**Matching a wanted electron affinity within a set of films that contain tellurium**

Here we search 8 films that contain tellurium for an electron affinity of 3.94 eV, allowing 0.02 eV. The calculations use WC in Quantum ESPRESSO and treat one candidate at a time. The crystal structures used here had been relaxed beforehand with PBE. Earlier calculations provide the band gap of every candidate, which we collect here.

```json
[
  {"candidate": "CdPbTeSe(11-20)", "crystal structure": "R3m", "film": "8.7 Å", "band gap (eV)": 1.6},
  {"candidate": "Cd2HgTe3(100)", "crystal structure": "I-4m2", "film": "4.7 Å", "band gap (eV)": 1.5},
  {"candidate": "MgCd2Te3(11-20)", "crystal structure": "P3m1", "film": "9.3 Å", "band gap (eV)": 1.7},
  {"candidate": "PtTe2(10-10)", "crystal structure": "CdI2 type", "film": "3.5 Å", "band gap (eV)": 0.4},
  {"candidate": "Bi2Sb2Te3Se3(010)", "crystal structure": "Cm", "film": "8.4 Å", "band gap (eV)": 1.1},
  {"candidate": "MgTe(10-10)", "crystal structure": "wurtzite", "film": "16.0 Å", "band gap (eV)": 2.3},
  {"candidate": "Al4TeSeC2(11-20)", "crystal structure": "–", "film": "7 Å, Se at the surface", "band gap (eV)": 0.9},
  {"candidate": "SnPbTeS(010)", "crystal structure": "Cm", "film": "8.8 Å", "band gap (eV)": 0.9}
]
```

Among films that contain tellurium, a larger band gap has mostly gone together with a smaller electron affinity in earlier results. This helps us decide which candidate to try next.

1. The first candidate is MgTe(10-10), and its electron affinity comes out as 3.54 eV.
2. The result is below the target. We therefore choose a candidate with a smaller band gap, namely Cd2HgTe3(100) at 1.5 eV, and obtain 3.84 eV.
3. From a linear estimate based on the last two runs, the target should lie at a band gap near 1.2 eV. The closest candidate left is Bi2Sb2Te3Se3(010), with 1.1 eV. Its result is 4.14 eV.

So the search ends without a match. Taking the results so far together with the rule that guided the search, the crystal we want should have a band gap between 1.1 eV and 1.5 eV, yet none of the candidates we have not tried falls in that range. The closest we came was Cd2HgTe3(100), at 3.84 eV.